Crystals of space group I-42d that contain sulfur: picking a crystal by its band gap

The search covers 8 crystals of space group I-42d that contain sulfur. The goal is a band gap of 1.39 eV within 0.10 eV, calculated for each candidate in turn with GLLB-SC in GPAW 26.7.0. Before these calculations, another method, r2SCAN, relaxed the structures. The table gives the mean atomic mass, already known, for every candidate.

```
candidate  mean atomic mass (u)
SiS2                      30.74
GeS2                      45.58
Mg2SeS                    39.91
GaCuS2                    49.35
AgGaS2                    60.43
Ga2GeS                    61.03
TiS2                      37.33
SnS2                      60.94
```

Past results for crystals of space group I-42d that contain sulfur guide the search. In these crystals a higher mean atomic mass mostly means a smaller band gap. First you compute SiS2 and get 5.35 eV. That is too high, so the next candidate has a higher mean atomic mass: Ga2GeS, with 61.03 u. It gives 1.44 eV. The value is close enough to 1.39 eV, so this crystal is the answer.